## Which of the crystals that contain zinc has the minimum direct gap we want

Among 12 crystals that contain zinc, I searched for one with a minimum direct gap of 2.60 eV, within 0.10 eV. The calculations used PBEsol+U in Quantum ESPRESSO 7.5, one candidate per run.

I looked up the mean nearest-neighbour distance for each candidate in earlier calculations. The table below lists them.

```
candidate	structure	mean nearest-neighbour distance (Å)
ZnHgS2	P3m1	2.3847
MgZn2O3	P-3m1	2.1188
Zn4Se3S	P-43m	2.3863
TiZnF6	R-3	1.8939
SrLaZnSbO6	F-43m	2.1394
Zn2SeS	P-4m2	2.3625
Mg4ZnSe5	I4/m	2.6776
SrLaNbZnO6	F-43m	2.1336
ZnS	zinc blende	2.3298
Zn3HgSe4	P-4m2	2.4726
SrLaTaZnO6	F-43m	2.1376
MgZn3Se4	P-4m2	2.4623
```

The choice was guided by earlier results for crystals that contain zinc. In those, a larger mean nearest-neighbour distance mostly came with a smaller minimum direct gap.

Zn4Se3S came first. Its minimum direct gap is 1.51 eV.

That is too low. So the next candidate has a smaller mean nearest-neighbour distance: SrLaZnSbO6, at 2.1394 Å. It gives 2.55 eV.

That settles it, after two runs in total.